We looked for a crystal with an effective hole mass of 0.24 mₑ, give or take 0.05 mₑ, among 12 crystals of space group Imm2. Candidates were calculated one by one with LDA in CP2K. Here is the band gap for each candidate, taken from earlier calculations.

| candidate | band gap (eV) |
|---|---|
| Sc2Al2GaP5 | 1.0 |
| AlGa2Sb3 | 0.6 |
| ZrSiGeSnO8 | 2.1 |
| Sc2Al2GaAs5 | 1.0 |
| Sc2Al2GaSb5 | 0.7 |
| Mg4Cd3O7 | 1.1 |
| AlGa6Sb7 | 0.3 |
| Mg7SeS6 | 2.6 |
| Mo2Se3S | 0.7 |
| ZnCdHgTe3 | 0.3 |
| B5SbAs2P2 | 0.5 |
| ZnCd2Te3 | 0.8 |

Earlier results for crystals of space group Imm2 show that those with a larger band gap mostly have a larger effective hole mass. This helps decide which candidate to try next.

1. The search begins with Mg4Cd3O7, at 1.32 mₑ.
2. That is too high, so next comes a crystal with a smaller band gap: AlGa6Sb7, at 0.3 eV. It gives 0.05 mₑ.
3. The last two results, joined by a straight line, point to a band gap near 0.4 eV. Of the remaining crystals, B5SbAs2P2 fits best (0.5 eV). Its result is 0.27 mₑ.

This crystal is the one we were after, and the search ends.